**Effect of biaxial strain in the (100) plane on the density of BaSrBi (Imm2)**

The biaxial strain in the (100) plane is varied until the calculated density of BaSrBi (Imm2) comes within 0.020 g/cm³ of 5.630 g/cm³. All runs use PBE in VASP 6.6.1. Results may be obtained at -3.6, -2.4, -1.2 and 0 %, but not at intermediate or other settings.

Starting at 0 %, the calculation gives 5.526 g/cm³. At this stage the result was too low. It is known that stretching a crystal usually lowers its density. Accordingly, the search moved to −2.4 %, where the calculated value was 5.725 g/cm³. A linear estimate from the last two runs places the target near −1.3 %. The closest available setting is −1.2 %, which gives 5.624 g/cm³. As this is within the tolerance of the target value, no further runs were made. The search required three runs.

The following table gives all runs in order of execution.

| strain (%) | density (g/cm³) |
|---|---|
| 0 | 5.526 |
| −2.4 | 5.725 |
| −1.2 | 5.624 |